Using PBEsol in VASP 6.6.1, we searched for the share of Sc replaced by Zr at which the formation energy of Sc6GaTe2 (P-62m) came to -0.717 eV/atom, within 0.004 eV/atom. Runs were possible only at the settings 0, 16.7, 66.7, 83.3 and 100 %, so the calculations were limited to these values.

The first run, at 66.7 %, gave -0.726 eV/atom.

The value was below the target. Since one run could not show the direction, a second run was made at 100 %, which gave -0.669 eV/atom.

The results at 66.7 % and 100 % were on either side of the target, so a run was made at 83.3 % in between. It gave -0.707 eV/atom.

The search ended without a suitable setting. The target of -0.717 eV/atom lay between the results for 66.7 % and 83.3 %, which are neighbouring settings, but neither result was within the tolerance. The closer one was 66.7 %, with -0.726 eV/atom, and a straight line between the two results reached the target at about 75 %.